This section describes a search: at which biaxial strain in its plane does the mean nearest-neighbour distance of Hf3SnSe2S6 (single layer) come to 2.579 Å, within 0.001 Å? The calculations were done with r2SCAN+rVV10, using the unnamed plane-wave code. We can run the calculation at 0, +0.75, +1.5 and +3 %, and at no other setting.

We start at 0 % and obtain 2.567 Å. The result so far is too low, and stretching a crystal usually moves its atoms apart. On that basis the search continues with +1.5 %, which returns 2.578 Å. Since this is within the tolerance, we stop here.